Task: find the biaxial strain in the (110) plane at which the density of Mg2GeO4 (spinel) reaches 4.50 g/cm³, within 0.01 g/cm³. Calculations with LDA in SIESTA answer this. At -1, 0, +1 and +2 % a run is possible, and at no other setting.

The first run, at 0 %, gives 4.44 g/cm³.

The value so far is too low. Since stretching a crystal usually lowers its density, the next setting is -1 %. It gives 4.50 g/cm³. Here the search ends, since the result is within the tolerance.